# Screening of crystals that contain tantalum for a target shear modulus

Which of 15 crystals that contain tantalum has a shear modulus of 108.88 GPa, within 5.00 GPa? The shear modulus is calculated with PET-OMAD-S in UPET, one candidate at a time. From earlier calculations, the candidates have the following values of formation energy:

\begin{tabular}{lrr}
\hline
candidate & structure & formation energy (eV/atom) \\
\hline
TaWMo10 & I4/mmm & -0.041 \\
TaNb4N5 & R-3m & -1.170 \\
TaAlAgRu & F-43m & -0.112 \\
TaNbC2 & Pmm2 & -0.258 \\
HfTi2TaSi4 & Pm & -0.792 \\
ZrTa3Al2C2 & P3m1 & -0.622 \\
HfTaC2 & R3m & -0.194 \\
Ta2WMo2 & Fmmm & -0.037 \\
TaW2Si3Ge3 & Cm & -0.267 \\
TaNb2WGe4 & R3m & 0.108 \\
Li2ScTaTe4 & P2/m & -0.808 \\
HfTa2NbC4 & P2/m & -0.790 \\
TaSb2 & C2/m & -0.193 \\
Ta2VN3 & P-6 & -1.221 \\
Ta3Pb & Pm-3n & 0.246 \\
\hline
\end{tabular}

Earlier results for crystals that contain tantalum show that those with a higher formation energy mostly have a lower shear modulus. This guides the choice among the candidates.

Starting with Ta2VN3, the result is 170.04 GPa. To lower the result, a crystal with a higher formation energy is taken: ZrTa3Al2C2 (-0.622 eV/atom). Its result is 110.44 GPa. Its result meets the target of 108.88 GPa within the tolerance, and the search among the crystals ends.